### Finding a crystal of the desired density among crystals of three elements

Among 14 crystals of three elements, one was sought whose density came to 7.80 g/cm³, to within 0.20 g/cm³. The candidates were calculated one by one with r2SCAN+D3(BJ), using the unnamed plane-wave code. The table below lists the mean atomic mass of the candidates, which was known before the search began.

| candidate | structure | mean atomic mass (u) |
|---|---|---|
| Sb2TeSe2 | R3m | 106 |
| AlHO2 | Cmc2_1 | 15 |
| Ga4Se3S | Cm | 68 |
| ZrSiO4 | Cmmm | 31 |
| SiGe3S8 | I-42m | 42 |
| NbAlO4 | C2/m | 31 |
| MoTeS | R3m | 85 |
| AlInS3 | R32 | 48 |
| Ta2PdSe5 | Cmcm | 108 |
| Nb3VC2 | P3m1 | 59 |
| ScTaO4 | C2/c | 48 |
| NbSO | Pm | 47 |
| AlGaTe5 | Cm | 105 |
| Ta2Al5Ag | P4/mmm | 76 |

Among crystals of three elements, a higher mean atomic mass had mostly gone with a higher density in earlier results. The choice of candidates followed this trend.

1. The first candidate was SiGe3S8, whose density came out at 3.18 g/cm³.
2. The value lay below the target. The next candidate therefore had a higher mean atomic mass: Ta2PdSe5, with 108 u, which gave 7.83 g/cm³.

With this, the crystal in question had been found, and the search concluded.